This section asks one question. What pressure gives Ni3PdSi2 (P-3m1) a change in volume per atom of −1.400 %, within 0.100 %? Runs with PBEsol in SIESTA settle it. Only the settings 1.5, 3, 4.5 and 6 GPa are available for runs.

The search begins at 4.5 GPa, with a result of −2.107 %. This lies below the target. To learn which way to go, a second run follows at 3 GPa. It yields −1.445 %. The value falls within the tolerance. The search took two runs in all.